Which biaxial strain in the (111) plane brings the minimum direct gap of BaTiO3 (cubic perovskite) to 3.132 eV, within 0.006 eV? The answer is sought with G0W0@PBE in VASP 6.6.1. A relaxation with PBE preceded these calculations and fixed the structures. Calculations are available only at the following settings: -3, -2, -1 and 0 %.

At 0 %, the result is 3.158 eV.

Starting at an extreme setting gave a value above the target. The remaining candidates therefore all lie on one side, and -1 % is tried next. The result is 3.131 eV.

Here the result meets the tolerance, and the search ends.